The task here is to find the share of Sb replaced by As that brings the Debye temperature of Ga2SbP (P-4m2) to 330 K, with a tolerance of 3 K. The answer comes from calculations with PBE using the unnamed plane-wave code. Calculations are available only at the following settings: 0, 33.3, 66.7 and 100 %.

The first run, at 100 %, gives 371 K. Since the first run already sat at one end of the range of settings and its value was too high, the remaining candidates all lie on one side of it. Of these, 33.3 % comes next, and it gives 330 K. The result lies within the tolerance, so no further runs are needed.